Sifting through crystals that contain vanadium for a given density

There are 14 crystals that contain vanadium to choose from, and the target is a density of 6.09 g/cm³, within 0.20 g/cm³. Each candidate gets its own PBEsol calculation in CP2K. For every candidate, the mean atomic mass is known in advance, as follows.

| candidate | structure | mean atomic mass (u) |
|---|---|---|
| YVNi2Sn2 | R3m | 82 |
| VPt | P4/mmm | 123 |
| VRuSi | half-Heusler | 60 |
| Zr3VRuMoSi3 | Pm | 67 |
| VCuBr2F | P2/m | 59 |
| VSiGe | Fdd2 | 51 |
| NbVMo2 | P4/mmm | 84 |
| VMo3 | Fm-3m | 85 |
| HfVSiC | R3m | 67 |
| NbVC2 | P-6m2 | 42 |
| TiVC2 | P-6m2 | 31 |
| VW2Si6 | C2/m | 65 |
| V4GeSn3 | Cm | 79 |
| TaNbVC2N | Pm | 60 |

Earlier results for crystals that contain vanadium show that those with a higher mean atomic mass mostly have a higher density as well, which helps guide the choice. The search starts with TiVC2, which gives 4.63 g/cm³. Below the target, then. Next in line is NbVC2, chosen for its higher mean atomic mass of 42 u, and it gives 5.88 g/cm³. The last two points suggest, along a straight line, a mean atomic mass near 44 u. Among those left, VSiGe is closest at 51 u, and its result is 6.15 g/cm³. That matches the target of 6.09 g/cm³, so this crystal is the one sought.